Share of Sb replaced by As and the mean nearest-neighbour distance of Sb (R-3m)

For Sb (R-3m), we look for the share of Sb replaced by As at which the mean nearest-neighbour distance equals 2.667 Å within a tolerance of 0.020 Å. The answer is found by running PBE calculations in CP2K at several settings. Runs can be carried out at 0, 37.5, 62.5, 75 and 100 % and at no other settings.

Starting at 37.5 %, the value obtained is 2.787 Å. The value is above the target. Since one run alone does not tell in which direction to go, a second one follows at 75 %, giving 2.599 Å.

Drawing a straight line through the two most recent results puts the target at about 61 %. The closest setting that can be used is 62.5 %, which gives 2.654 Å. As this lies within the tolerance of the target, the search ended at this point.